This study identifies, by calculation, the strain along [11-20] under uniaxial stress required for the volume per atom of GaInAsN (P3m1) to equal 19.70 Å³ within 0.01 Å³. All runs use MACE-MPA-0 as implemented in MACE. The settings considered here are limited to -1.2, 0, +1.2 and +2.4 %.

The search begins at 0 %, where the value is 19.77 Å³. The present value is too high. Because stretching a crystal usually gives it more volume, the appropriate next setting is -1.2 %, and this yields 19.70 Å³. The result agrees with 19.70 Å³ to within the tolerance, so the search ends here, after two runs in total.